At which strain along [1-100] under uniaxial stress does the band gap of Al2AsP (R3m) reach 1.92 eV, within 0.01 eV? I answered this with G0W0@PBE calculations in VASP. Structure relaxation was done earlier with PBEsol, and I kept those structures here. Runs are possible at -1.5, -1, -0.5 and 0 % and at no other settings.

At 0 % the result is 2.05 eV. Since the starting setting was already an extreme one and the result was too high, I could only move in one direction. The next run, with −1 %, gives 1.94 eV.

That step went the right way but not far enough, so I went further, to −1.5 %. It gives 1.88 eV. The two neighbouring settings −1.5 % and −1 % enclose the target of 1.92 eV, but both results miss it by more than the tolerance. The best I have is −1 %, which gives 1.94 eV. By linear interpolation, the target would sit at about −1.17 %.